The question to be answered is at which pressure the mean nearest-neighbour distance of Ga2AsP (P3m1) reaches 2.378 Å, within 0.002 Å. It is answered by calculations with CHGNet 0.3.0 in the chgnet package. Calculations can be carried out at the following settings only: 0, 1.5, 3 and 4.5 GPa.

At 0 GPa, the calculation yields 2.391 Å. It is known that pressure usually brings the atoms closer together. With the current value too high, the setting is therefore moved to 3 GPa, and 2.365 Å is obtained. If the last two points are joined by a straight line, the target is met at roughly 1.5 GPa. At 1.5 GPa, the nearest setting that can be used, the result is 2.378 Å. Since this lies within the tolerance, no further run is needed.